Out of 17 crystals that contain germanium, which has a Young's modulus of 183 GPa, within 20 GPa? I computed candidates one after another with r2SCAN in the unnamed plane-wave code. Earlier calculations give the mean nearest-neighbour distance of each candidate:

| candidate | mean nearest-neighbour distance (Å) |
|---|---|
| Si6GeSn (Cm) | 2.388 |
| Ge5C3 (P-43m) | 2.084 |
| Ge3N4 (P6_3/m) | 1.834 |
| GeC (wurtzite) | 1.974 |
| SiGeSn2O8 (Immm) | 1.857 |
| Zn2SiGeAs4 (I-4) | 2.398 |
| Mn4GeTe5 (R-3m) | 2.937 |
| Mn2SiGe (P2_1) | 2.371 |
| Fe6Ge2C (P-62m) | 2.252 |
| SiGe6Sn4C (Cm) | 2.313 |
| Si3GeO8 (P2/m) | 1.785 |
| TiGeO3 (cubic perovskite) | 2.086 |
| GeSnO2 (P4mm) | 2.115 |
| Si10GeC (Cm) | 2.208 |
| Hf2GeSnO8 (Immm) | 1.969 |
| Si3GeO8 (C2/m) | 1.772 |
| V2Mo2Si7Ge (Cm) | 2.569 |

Among crystals that contain germanium, those with a larger mean nearest-neighbour distance have mostly had a lower Young's modulus in earlier results. That guides which candidate to try. I started with Hf2GeSnO8. Its Young's modulus comes out as 280 GPa. Above the target. A larger mean nearest-neighbour distance is tried with Si10GeC (2.208 Å), which gives 177 GPa. So this one matches 183 GPa, and the search ends here.